Which of 10 crystals that contain strontium has a formation energy of -3.0867 eV/atom, within 0.0700 eV/atom? To answer this, the formation energy was calculated for one candidate at a time with r2SCAN+rVV10 in VASP.

From earlier calculations, the volume per atom is already known for every candidate. These values are collected below.

```
candidate  structure  volume per atom (Å³)
Sr3PbO4         I4mm                16.994
SrSc2B2O7        R32                16.489
SrSnSe3       P6_3mc                29.068
SrMgS2        P4/mmm                23.052
BaSrHf2O6       Cmmm                14.008
SrHfO3        P4/mbm                13.529
SrLaAlO4        I4mm                12.578
SrSnO3        P6_3mc                16.006
SrO        rock salt                17.096
SrMgO2        P4/mmm                13.904
```

Since, for crystals that contain strontium, a larger volume per atom has mostly been found together with a higher formation energy, this trend served as a guide for the choice. First in line is SrMgS2, yielding -1.9229 eV/atom. Too high. A crystal with a smaller volume per atom is chosen, SrSc2B2O7 (16.489 Å³), and gives -3.2088 eV/atom. From a straight line through the two most recent results, the target corresponds to a volume per atom of roughly 17.112 Å³. The nearest remaining candidate, SrO (17.096 Å³), gives -3.0741 eV/atom. This matches -3.0867 eV/atom within the tolerance, and the search ends with this crystal.